Here the question was which of 14 crystals of three elements reaches a maximum zone-centre phonon frequency without LO shift of 541.35 cm⁻¹, to within 20.00 cm⁻¹. The candidates were done one after another with PBEsol in the unnamed code.

Previous calculations provide the volume per atom of all candidates, as follows:

```
candidate  structure  volume per atom (Å³)
Nb2VSi6         C222                13.796
LuCuO2          R-3m                14.296
Ti4Al3Ru       Im-3m                15.268
Ga4PN3         P-43m                13.341
Ni3Sn3Bi          Cm                18.216
SrSn2Sb2       P-3m1                32.416
VSnO2           R-3m                13.319
MgZn4Te5       I-4m2                28.941
Al3NiRh2       P-3m1                12.777
W3MoN4          P3m1                11.532
BeSO4            I-4                11.872
GaAlSb2       P4/mmm                23.079
Ga3InN4       I4/mmm                10.281
Ba6Pt5O15        R32                15.282
```

Among crystals of three elements, a larger volume per atom has mostly gone with a lower maximum zone-centre phonon frequency without LO shift in earlier results. I used that to guide the choice. The search begins with Nb2VSi6. Its maximum zone-centre phonon frequency without LO shift is 423.75 cm⁻¹. The value is too low. Going to a smaller volume per atom leads to Ga3InN4 at 10.281 Å³, which gives 601.01 cm⁻¹. Drawing a straight line through the last two points, the target should lie near a volume per atom of 11.464 Å³. The closest remaining candidate is W3MoN4 at 11.532 Å³, which gives 741.61 cm⁻¹. The rule of thumb did not hold for W3MoN4, whose value moved away from the target. The volume per atom is only part of the picture, and the search goes on. Since the value is above the target, the next choice is Ga4PN3, whose volume per atom is larger at 13.341 Å³. The result is 553.17 cm⁻¹. This crystal is the answer, since its result is within the tolerance of the target.